### Finding a crystal with a given bulk modulus among crystals that contain antimony

We look for a crystal with a bulk modulus of 180.0 GPa, allowing 5.0 GPa. There are 12 candidates, all crystals that contain antimony. The calculations use PBEsol in Quantum ESPRESSO, one candidate at a time.

Earlier calculations give the volume per atom of each candidate. The table lists them.

```
candidate  structure  volume per atom (Å³)
Sc4BiSb3       Pm-3m                 24.87
InSb        wurtzite                 34.62
B4SbP3         P-43m                 12.95
Al4Sb3As         R3m                 27.53
CaSb2O6        P-31m                 13.45
Al3SbAsP          Cm                 23.87
B2SbAs           R3m                 15.75
GaHgSbTe         R3m                 31.36
LiSbSe2         R-3m                 22.38
Sr2SbF        P4/mmm                 28.54
ScSbO4          Cmmm                 11.91
NbVFe2Sb2      P-4m2                 16.37
```

Earlier results for crystals that contain antimony help here. In these, the bulk modulus is mostly lower when the volume per atom is larger.

Start with B4SbP3. The result is 148.2 GPa. The value is too low. A smaller volume per atom should help, so we try ScSbO4 (11.91 Å³). It gives 183.4 GPa. This is the crystal we were looking for.